## Selection of crystals of space group P4/mmm by maximum zone-centre phonon frequency without LO shift

Among 9 crystals of space group P4/mmm, one is sought whose maximum zone-centre phonon frequency without LO shift equals 322.57 cm⁻¹, to within 7.00 cm⁻¹. Candidates are calculated one after another with HSE06, using the unnamed plane-wave code. Earlier calculations provide the mean nearest-neighbour distance of each candidate, as listed in the following table.

```
candidate	mean nearest-neighbour distance (Å)
In2Rh	2.74
NiPd2Sn	2.76
InCu2Au	2.76
InMo3	2.72
MgCdS2	2.67
InSb2BrO4	2.32
Al2CuRh3	2.53
Ti2CuMo	2.68
NbNi2Rh	2.59
```

Earlier results for crystals of space group P4/mmm show that those with a larger mean nearest-neighbour distance mostly have a lower maximum zone-centre phonon frequency without LO shift, and this tendency guides the choice of candidates. The search begins with InCu2Au, for which the calculation gives 178.90 cm⁻¹. Since the value falls short of the target, the search turns to a crystal with a smaller mean nearest-neighbour distance, namely NbNi2Rh (2.59 Å). The result is 248.44 cm⁻¹. Because this value is below the target, the next calculation concerns Al2CuRh3, whose mean nearest-neighbour distance is smaller, at 2.53 Å. It returns 383.74 cm⁻¹. The search ended without a match. The results obtained and the rule that guided the search indicate that the sought crystal would have a mean nearest-neighbour distance between 2.53 Å and 2.59 Å, yet none of the remaining candidates falls within that range. The closest result was that of Al2CuRh3, at 383.74 cm⁻¹.